Among 10 films with (010) faces that contain silver, we looked for one with a work function of 4.40 eV, within 0.02 eV. The work function was calculated with PBEsol in the unnamed plane-wave code, candidate by candidate. We started from earlier results. The table gives the mean nearest-neighbour distance for each candidate.

| candidate | crystal structure | film | mean nearest-neighbour distance (Å) |
|---|---|---|---|
| AgAu2Pt3(010) | Amm2 | 6.9 Å | 2.65 |
| Ni3Cu4Ag2(010) | – | 11 Å, Ag at the surface | 2.45 |
| NiCu2Ag(010) | P2_1/m | 4.0 Å | 2.44 |
| CoCuAg2(010) | C2/m | 5.4 Å | 2.46 |
| Co2CuAgSi4(010) | – | 11 Å, Ag at the surface | 2.30 |
| Co2CuAg(010) | Cm | 7.7 Å | 2.38 |
| Al5NiCu2Ag2(010) | Cm | 6.1 Å | 2.50 |
| AgMo(010) | P2_1/m | 8.2 Å | 2.51 |
| AgSbSe(010) | Pnma | 10.7 Å | 2.56 |
| Ag2Te(010) | P2_1/c | 8.8 Å | 2.72 |

We relied on a trend seen in films with (010) faces that contain silver. Where the mean nearest-neighbour distance was larger, the work function was mostly larger too. The next candidate was picked on that basis.

1. AgAu2Pt3(010) was calculated first. The work function was 5.00 eV.
2. Above the target. A crystal with a smaller mean nearest-neighbour distance was needed. We took NiCu2Ag(010) (2.44 Å), which gave 4.52 eV.
3. The linear estimate gave a mean nearest-neighbour distance of about 2.39 Å. Co2CuAg(010), at 2.38 Å, was the nearest candidate left. Its result was 4.40 eV.

The crystal matched the target. We stopped here.